The density of states near the Fermi level of crystals of space group P4/mmm that contain nitrogen and the search for a match

We want a crystal with a density of states near the Fermi level of 0.30 states/eV per atom, to within 0.01 states/eV per atom, from a list of 9 crystals of space group P4/mmm that contain nitrogen. The calculations, with PBEsol in ABINIT, go one candidate at a time.

The starting point is the mean nearest-neighbour distance of each candidate, which earlier calculations have already supplied:

| candidate | mean nearest-neighbour distance (Å) |
|---|---|
| TaMoCN | 2.156 |
| Hf3TiN4 | 2.175 |
| Mn2GaNiN | 2.022 |
| HfTi3N4 | 2.088 |
| ZrTi3N4 | 2.087 |
| Ti4CN3 | 2.103 |
| TiTaCN | 2.157 |
| RbWN2F | 2.175 |
| ZrHf3N4 | 2.244 |

Previous results for crystals of space group P4/mmm that contain nitrogen point to a pattern. Those with a larger mean nearest-neighbour distance tend to have a lower density of states near the Fermi level, and this pattern steers the search.

First in line is TaMoCN, with a result of 0.61 states/eV per atom.

The last result lies above the target, which calls for a larger mean nearest-neighbour distance. The candidate ZrHf3N4, at 2.244 Å, yields 0.29 states/eV per atom.

With 0.29 states/eV per atom, ZrHf3N4 meets the target of 0.30 states/eV per atom. The search took two runs.